**Candidates among crystals of the CsCl type that contain magnesium with a prescribed elastic constant C12**

A crystal with an elastic constant C12 of 35.0 GPa, to within 3.0 GPa, is to be found among 9 crystals of the CsCl type that contain magnesium. Each candidate is calculated in turn with PET-OMAD-S in UPET 0.3.1.

Earlier calculations provide the formation energy of every candidate. The values are shown below.

```
candidate  formation energy (eV/atom)
YMg                           -0.1030
LiMg                          -0.0571
MgAu                          -0.5927
MgPd                          -0.6994
MgRh                          -0.3899
LaMg                          -0.1377
MgTl                          -0.0862
MgAg                          -0.2433
SrMg                          -0.0600
```

Earlier results for crystals of the CsCl type that contain magnesium show that those with a higher formation energy mostly have a lower elastic constant C12. This was used to guide the choice of candidates.

The calculation for the first candidate, MgPd, yields 100.3 GPa. With the result too high, MgAg is taken next, as its formation energy of -0.2433 eV/atom is higher. It gives 60.4 GPa. Since the value is too high, a candidate with a higher formation energy is chosen. LiMg (-0.0571 eV/atom) gives 21.1 GPa. A straight line through the last two results puts the target at a formation energy of about -0.1230 eV/atom. Of the remaining candidates, LaMg comes closest (-0.1377 eV/atom), and it gives 33.8 GPa. The target 35.0 GPa is thereby met, so this crystal was taken as the one looked for.